# Search over pressure for a chosen maximum atomic spin moment of Sr2CrFeSe6 (Fm-3m)

For Sr2CrFeSe6 (Fm-3m), the pressure that gives a maximum atomic spin moment of 2.55 μB, within 0.01 μB, is sought with PBEsol calculations in VASP 6.6.1. Available settings for runs: 0, 2, 4 and 8 GPa, and none in between.

A first calculation at 0 GPa yields 2.79 μB. The first run used the extreme setting and gave a value that is too high, so only settings on one side remain. The next is 2 GPa, which gives 2.72 μB. The last two runs, joined by a straight line, point to about 6.9 GPa. 8 GPa is the closest available and gives 2.55 μB. This is within tolerance of the target, 2.55 μB, and the search ends after three runs.